For Pb4TeSe2S (C2/m), which biaxial strain in the (001) plane brings the density to 8.36 g/cm³, give or take 0.01 g/cm³? We find out by running PET-OMAD-S in UPET. Only the settings -1.5, -0.75, 0, +0.75 and +1.5 % can actually be computed here.

Starting at +1.5 %, we obtain 8.11 g/cm³. The current value is too low. From physics, stretching a crystal usually lowers its density, so the search moves on to +0.75 %. The result is 8.16 g/cm³. Drawing a straight line through the last two results, we expect the target at about -2.25 %. At -1.5 %, the nearest setting we can use, the result is 8.36 g/cm³. This is within the tolerance, and no further runs are needed.